Searching crystals of two elements for a target maximum zone-centre phonon frequency without LO shift

The question is which of 15 crystals of two elements reaches a maximum zone-centre phonon frequency without LO shift of 396.6 cm⁻¹, with a tolerance of 10.0 cm⁻¹. PET-OMat-S calculations in UPET 0.3.1 test one candidate at a time.

The known mean atomic masses of the candidates are listed below.

<table>
<tr><th>candidate</th><th>mean atomic mass (u)</th></tr>
<tr><td>ZrSe (NiAs type)</td><td>85</td></tr>
<tr><td>FeW3 (Fm-3m)</td><td>152</td></tr>
<tr><td>RbCl (rock salt)</td><td>60</td></tr>
<tr><td>Al2S3 (R-3c)</td><td>30</td></tr>
<tr><td>NiAs (NiAs type)</td><td>67</td></tr>
<tr><td>Cu8Pt (I4/mmm)</td><td>78</td></tr>
<tr><td>NbO2 (rutile)</td><td>42</td></tr>
<tr><td>FePd9 (P-6m2)</td><td>101</td></tr>
<tr><td>Ga4Ni3 (C2/m)</td><td>65</td></tr>
<tr><td>MnCo3 (Pmmm)</td><td>58</td></tr>
<tr><td>AuPt7 (Fm-3m)</td><td>195</td></tr>
<tr><td>W5Ge3 (P6_3/mcm)</td><td>142</td></tr>
<tr><td>FeSi (P2_13)</td><td>42</td></tr>
<tr><td>CaBi3 (Cu3Au type)</td><td>167</td></tr>
<tr><td>ZnGa2 (P4/mmm)</td><td>68</td></tr>
</table>

Within crystals of two elements, mean atomic mass and maximum zone-centre phonon frequency without LO shift mostly move in opposite directions in earlier results, with a higher mean atomic mass giving a lower maximum zone-centre phonon frequency without LO shift. This guides which candidate comes next.

First up is NiAs, with a result of 271.8 cm⁻¹. The value falls short, so the next candidate has a lower mean atomic mass: Al2S3 (30 u), giving 392.0 cm⁻¹. This crystal meets the target within the tolerance, which ends the search.